Finding the share of Ta replaced by Nb that gives Ta (bcc) a chosen volume per atom

For Ta (bcc), the question is at which share of Ta replaced by Nb the volume per atom reaches 17.665 Å³, within 0.006 Å³. Calculations with PET-OMAD-S in UPET 0.3.1 answer it one run at a time. Only the following settings can be computed: 0, 25, 50, 75 and 100 %.

A first calculation at 25 % yields 17.645 Å³. That is too low, and a single run does not show which way to move, so a second run is made at 75 %. It gives 17.584 Å³.

A straight line through the last two runs reaches the target at about 9 %. The nearest available setting is 0 %, which gives 17.665 Å³. The value now falls within the accepted range around the target, so the search is complete after three runs.

The table below lists every run described above, in the order in which it was carried out.

| share replaced (%) | volume per atom (Å³) |
|---|---|
| 25 | 17.645 |
| 75 | 17.584 |
| 0 | 17.665 |